# Looking through crystals that contain iodine for a target band gap

The goal here is to find, among 14 crystals that contain iodine, a crystal with a band gap of 2.31 eV, within 0.09 eV. Each candidate is calculated separately with PBE+D3(BJ) in VASP. We start from the volume per atom of each candidate, which earlier calculations have already provided:

\begin{tabular}{lr}
\hline
candidate & volume per atom (Å³) \\
\hline
As2PI (P3m1) & 22.7 \\
Bi2S2ICl (Pmn2\_1) & 27.5 \\
TaSbI (P3m1) & 25.7 \\
CdHgI4 (C2/m) & 35.9 \\
Bi4AsTe4I (C2/m) & 32.9 \\
ZnCdHg2I8 (I-42m) & 39.1 \\
LiBiI4 (C2/m) & 36.2 \\
BiI3 (P-3) & 45.3 \\
Ca4PI5 (I4/mmm) & 38.6 \\
AlIO (Pmmn) & 19.0 \\
Ti2IBrN2 (Pmm2) & 19.2 \\
RhAsI (P3m1) & 21.9 \\
Cu2PI (P3m1) & 21.3 \\
CdI2 (CdI2 type) & 35.4 \\
\hline
\end{tabular}

Earlier results for crystals that contain iodine show that those with a larger volume per atom mostly have a larger band gap. We use this to guide the choice of the next candidate.

We begin with Bi2S2ICl. Its band gap comes out as 1.74 eV. That is too low. Moving to a larger volume per atom, we take Bi4AsTe4I, whose volume per atom is 32.9 Å³. Its result is 0.00 eV. With Bi4AsTe4I, the value moved away from the target. The rule of thumb does not hold here, which means the volume per atom is not all that counts. We continue. Since the result is below the target, we look for a larger volume per atom. BiI3, at 45.3 Å³, gives 2.39 eV. With a result this close to 2.31 eV, this crystal is the answer, found after three runs.